Which of 12 crystals of space group R3m that contain phosphorus has an elastic constant C13 of 44 GPa, within 2 GPa? To answer this, candidates are calculated one after another with MACE-MPA-0 in MACE. The table below lists the mean nearest-neighbour distance of every candidate, taken from earlier calculations.

| candidate | mean nearest-neighbour distance (Å) |
|---|---|
| Al4Ga4AsP3N4 | 2.0552 |
| Ga5As4P | 2.4517 |
| CsScPBr | 2.9533 |
| Al2In3P5 | 2.4712 |
| InTlP2 | 2.5918 |
| Al6GaP7 | 2.3770 |
| Ga2AsP | 2.4079 |
| BaZrPI | 2.8938 |
| Al2B2Sb2AsP | 2.2077 |
| In4SbP2N | 2.4567 |
| AlGa4P2N3 | 2.0631 |
| CoNiSi2P2 | 2.3199 |

Among crystals of space group R3m that contain phosphorus, a larger mean nearest-neighbour distance has mostly come with a lower elastic constant C13 in earlier results. The search used this to decide which candidate to try.

1. The first calculation, for CsScPBr, gives 15 GPa.
2. This is too low, so a crystal with a smaller mean nearest-neighbour distance is next: InTlP2, whose mean nearest-neighbour distance is 2.5918 Å. It gives 45 GPa.

The result matches the target of 44 GPa within the tolerance, so this crystal is the one sought.